The aim is the strain along [001] under uniaxial stress that brings the Fermi velocity of ScAg (CsCl type) to 4.494 ×10⁵ m/s, within 0.005 ×10⁵ m/s. Calculations with PBEsol in SIESTA answer this. Computations were restricted to 0, +1, +2 and +3 %.

The calculation at +2 % comes first and gives 4.459 ×10⁵ m/s. This is too low, and one run does not show which way to go, so a second run is made at +3 %. It gives 4.415 ×10⁵ m/s. From a straight line through the last two results, the target lies at about +1.2 %. We run at +1 %, the nearest setting available, and obtain 4.496 ×10⁵ m/s. This is within tolerance of the target, and the search ends.

Below, each run is listed in the order in which it was carried out.

| strain (%) | mean Fermi velocity (×10⁵ m/s) |
|---|---|
| 2 | 4.459 |
| 3 | 4.415 |
| 1 | 4.496 |